At which biaxial strain in the (100) plane does the in-plane stress of MnFeNi2 (Pmmm) reach 5.751 GPa, within 0.600 GPa? We answer this with PBE calculations in GPAW 26.7.0. The choice of settings is limited to -2, -1, +1 and +2 %.

At -1 %, the first calculation yields -3.047 GPa. It is known that more stretching needs more tensile stress. The value so far is too low, so the next run uses +2 %, with a result of 5.793 GPa. The deviation from the target of 5.751 GPa is within the tolerance, so no further runs are needed.